# Finding the pressure that gives GaN (wurtzite) the wanted lattice parameter a

I want to find the pressure at which GaN (wurtzite) has a lattice parameter a of 3.12 Å, to within 0.01 Å. The runs use PBEsol in VASP 6.6.1. Runs are possible only at the following settings: 0, 4, 8 and 12 GPa.

The run at 0 GPa comes out at 3.18 Å. So far the result is too high. It is known that pressure usually shortens the lattice parameters. That points to 8 GPa as the next setting, and it gives 3.14 Å. The straight line through the two latest points crosses the target at roughly 12.0 GPa. At 12 GPa, the nearest setting, the value is 3.12 Å. The result is within the tolerance, so no further runs are needed. The search took three runs in total.